**Finding the strain along [111] under uniaxial stress that gives W (bcc) the wanted mean nearest-neighbour distance**

The question is simple to state: what strain along [111] under uniaxial stress gives W (bcc) a mean nearest-neighbour distance of 2.7273 Å, to within 0.0030 Å? Calculations with r2SCAN in GPAW provide the answer. For this question, I am limited to -2.25, -1.5, -0.75 and 0 %.

I begin at 0 %, which gives 2.7477 Å. My result is too high at this point. Since stretching a crystal usually moves its atoms apart, the next setting should be -0.75 %. It gives 2.7272 Å. This result lies within the tolerance of the target value, so no further run is needed.